**Finding the biaxial strain in the (001) plane at which Si2Ge2SnC (Cm) reaches a set volume per atom**

At which biaxial strain in the (001) plane does the volume per atom of Si2Ge2SnC (Cm) reach 19.2 Å³, within 0.1 Å³? We answer this with PBE calculations in CP2K 2026.2. Only the settings -1.2, 0, +1.2 and +2.4 % are available, so the search is limited to these values.

First setting: 0 %. Result: 19.5 Å³. So far the result is too high. We know that stretching a crystal usually gives it more volume, so the next run uses −1.2 %. It gives 19.2 Å³. That result is close enough to the target of 19.2 Å³, and we stop after two runs.